## Search over share of Si replaced by Ge for a target lattice parameter b in CoNi2Si6 (Immm)

At which share of Si replaced by Ge does the lattice parameter b of CoNi2Si6 (Immm) come to 5.4024 Å, within 0.0010 Å? Calculations with PBE in VASP give the answer. Calculations are available only at the following settings: 0, 4.17, 8.33 and 16.67 %.

At 16.67 %, the first run gives 5.4369 Å.

The first run was made at an extreme setting, and the result was above the target. Only one side of the range is left to try. With 8.33 % the value is 5.4195 Å.

The last two runs, joined by a straight line, point to about 0.1 %. The nearest available setting is 0 %. It gives 5.3996 Å.

The target lies between the results at 0 % and 8.33 %, so the next run is at 4.17 %, between the two. It gives 5.4054 Å.

The search ends without a match. Between 0 % and 4.17 % the result crosses 5.4024 Å, yet both miss the tolerance. 0 % comes closest, giving 5.3996 Å. By linear interpolation, the target would be reached near 2.0 %.